# Searching crystals of space group Pmc2_1 that contain germanium for a given density of states near the Fermi level

This section searches 10 crystals of space group Pmc2_1 that contain germanium for a density of states near the Fermi level of 0.166 states/eV per atom, with a tolerance of 0.008 states/eV per atom. We compute the density of states near the Fermi level of one candidate after another with LDA in VASP 6.6.1. The crystal structures used here come from an earlier relaxation with PBE.

The following table lists the mean atomic mass of each candidate, which is known beforehand.

```
candidate  mean atomic mass (u)
NiPtGe2                     100
IrRuGe2                     110
NiPtSiGe                     89
NiPdGe2                      78
Ni2SiGe                      55
PdPtSiGe                    101
CoNiSiGe                     55
CoNiGe2                      66
PtIrGe2                     133
PdIrGe2                     111
```

The choice of the next candidate follows a trend seen in earlier results for crystals of space group Pmc2_1 that contain germanium: a higher mean atomic mass mostly comes with a lower density of states near the Fermi level.

For CoNiGe2, our first candidate, the calculation yields 0.387 states/eV per atom. Too high a value calls for a higher mean atomic mass. With 133 u, PtIrGe2 fits, and its calculation yields 0.168 states/eV per atom. This crystal matches the target 0.166 states/eV per atom and ends the search after two runs.